# Identifying a candidate with the required density among crystals of space group P-43m

This section searches 9 crystals of space group P-43m for one with a density of 3.7 g/cm³ within 0.1 g/cm³. Each candidate's density is calculated in turn with PBE, using GPAW.

Each candidate's mean atomic mass is known beforehand and is given in the table below.

| candidate | mean atomic mass (u) |
|---|---|
| Si7C | 26.1 |
| Ga3AlAs4 | 67.0 |
| Hf4H7O | 61.4 |
| K7NaO4 | 30.1 |
| Ge7C | 65.1 |
| Sn7C | 105.4 |
| Ga3InAs4 | 78.0 |
| NaLi4Tl3S4 | 66.0 |
| Al4SbAs3 | 56.8 |

Previous results show a tendency, within crystals of space group P-43m, for a higher mean atomic mass to go with a higher density. This informs the order in which candidates are examined. The first candidate is Sn7C, whose density comes out at 5.7 g/cm³. Since the result is above the target, Ga3InAs4 is chosen next for its lower mean atomic mass of 78.0 u. Its result is 5.1 g/cm³. This is too high, so a crystal with a lower mean atomic mass comes next: NaLi4Tl3S4, whose mean atomic mass is 66.0 u. It gives 4.4 g/cm³. Linear estimate from the last two results: mean atomic mass about 54.0 u. Closest remaining candidate: Al4SbAs3, at 56.8 u. Result: 3.8 g/cm³. This crystal is therefore the one being looked for.